**Search for the biaxial strain in the (0001) plane that gives YScGaN3 (P3m1) a target density**

At which biaxial strain in the (0001) plane does YScGaN3 (P3m1) have a density of 5.97 g/cm³? A deviation of up to 0.02 g/cm³ is accepted. The search uses PBEsol calculations run in VASP. The set of accessible settings is limited to -3.6, -2.4, -1.2 and 0 %.

At 0 %, the first run gives 5.86 g/cm³. The last result was too low. It follows from physics that stretching a crystal usually lowers its density. The search accordingly proceeds to −1.2 %. The run gives 5.97 g/cm³. This lies within the tolerance. The search ends after two runs.